**Finding the right biaxial strain in the (111) plane for a chosen electron mean free path at 300 K in AlCo (CsCl type)**

We want the biaxial strain in the (111) plane at which AlCo (CsCl type) has an electron mean free path at 300 K of 56.9 nm, to within 0.4 nm, and we find it with PBEsol calculations in the unnamed code. The choice is limited to the settings that can actually be calculated, namely 0, +0.75, +1.5 and +2.25 %.

We start at +1.5 % and get 59.4 nm.

The value is above the target, and it is not yet clear which way the setting should change. At 0 % the result is 63.9 nm.

A straight line through the last two runs reaches the target at about +2.33 %. The nearest available setting is +2.25 %, which gives 56.8 nm.

That is close enough, and the search ends.